This brief records a search for the biaxial strain in the (0001) plane that brings the band gap of SrSb2O6 (P-31m) to 5.840 eV, to within 0.030 eV, using PBE0@PBE as implemented in GPAW. The crystal structures had been relaxed beforehand with PBE. Only the settings -3.6, -2.4, -1.2 and 0 % are accessible to the calculations.

At 0 %, the initial calculation yields 5.207 eV.

An extreme setting was used for the first run, and the resulting value fell short of the target. The remaining settings all lie on one side of it. Of these, -1.2 % came next and gave 5.456 eV.

A linear estimate from the last two results places the target near -3.1 %. At -3.6 %, the closest setting available, the value is 5.849 eV.

The search is complete after three runs: -3.6 % gives 5.849 eV, meeting the target.